The search looks among 12 crystals of three elements for one with a reflectance at 589 nm of 7.95 %, within 1.00 %. Each candidate is calculated in turn with rev-vdW-DF2 in VASP.

Earlier calculations give the minimum direct gap of each candidate. The table below lists them.

```
candidate  structure  minimum direct gap (eV)
B2PN            Amm2                      0.9
Zr2PtS6        P-31m                      1.2
Sc2Ge2O5       P-3m1                      1.0
In2Ge2O5       P-3m1                      0.4
Ge3SnO6           R3                      3.2
SnPb5O8          P-1                      2.4
NbInF8          Amm2                      3.9
PdGeO3          C2/m                      0.9
Bi2TeSe2        R-3m                      0.5
ScNbF8          Amm2                      4.1
GePb5O8          P-1                      2.2
PdGeS3          C2/m                      1.3
```

Among crystals of three elements, a larger minimum direct gap mostly goes with a lower reflectance at 589 nm, according to earlier results. The search made use of this. The first candidate is SnPb5O8. Its reflectance at 589 nm is 23.33 %. This exceeds the target. NbInF8 is chosen next, since its minimum direct gap of 3.9 eV is larger. The result is 7.56 %. The crystal meets the condition. The search took two runs.